Using LAK in VASP 6.6.1, we search for the biaxial strain in the (001) plane at which the minimum direct gap of SrTiO3 (I4/mcm) equals 2.840 eV to within 0.010 eV. The starting point for these calculations was a set of structures already relaxed with PBEsol. The calculations, however, can be carried out only at -3, -2, -1 and 0 %, so any answer has to come from among these settings.

Starting at 0 %, we obtain 2.585 eV. A value that is too low at an end of the range tells us which way to go, since settings exist on one side only. The next step is -1 %, and this run gives 2.667 eV.

Fitting a straight line to the last two points, we expect the target at about -3.1 %, so the next run is at -3 %, the nearest available setting. It yields 2.841 eV. The result therefore lies close enough to the target of 2.840 eV, and we stop after three runs.